There are 13 crystals that contain selenium to choose from. We want one with a band gap of 1.88 eV, give or take 0.05 eV. Each candidate is calculated in turn with HSE06@PBE in GPAW. The structures themselves were not relaxed here. That was done before, with LDA.

We already know the mean atomic mass of all candidates. Here it is.

| candidate | structure | mean atomic mass (u) |
|---|---|---|
| Be6Te5Se | Cm | 64.3 |
| MgZnCd4Se5S | Pm | 80.5 |
| Cs4WSeO6 | P3 | 74.2 |
| MgPbSe2 | P3m1 | 97.4 |
| CdSe | wurtzite | 95.7 |
| GaTlSe2 | I4/mcm | 108.0 |
| Y4Te4SeS | Imm2 | 97.7 |
| Zn4TeSe3 | Cm | 78.3 |
| Mg4TeSe2S | Amm2 | 51.9 |
| GeSe2 | Fdd2 | 76.9 |
| Al2CdSe4 | spinel | 68.9 |
| ZnCd3Se4 | Cm | 89.8 |
| Zn8Te2Se3S3 | P3m1 | 69.5 |

For crystals that contain selenium, earlier results point one way. When the mean atomic mass is higher, the band gap is mostly smaller. That helps decide which candidate to try. First up is Cs4WSeO6, with a band gap of 3.52 eV. The result is above the target. We turn to a crystal with a higher mean atomic mass: GaTlSe2, at 108.0 u. Its result is 0.63 eV. Draw a straight line through the last two points. It reaches the target at a mean atomic mass of roughly 93.4 u. CdSe, at 95.7 u, is the closest match left. It gives 1.53 eV. A straight line through the last two results puts the target at a mean atomic mass of about 90.9 u. Of the crystals left, ZnCd3Se4 comes closest, at 89.8 u. It gives 1.58 eV. That falls short. Next is MgZnCd4Se5S, whose mean atomic mass is lower at 80.5 u. The calculation yields 1.87 eV. This crystal is the one that was sought, and the search stops.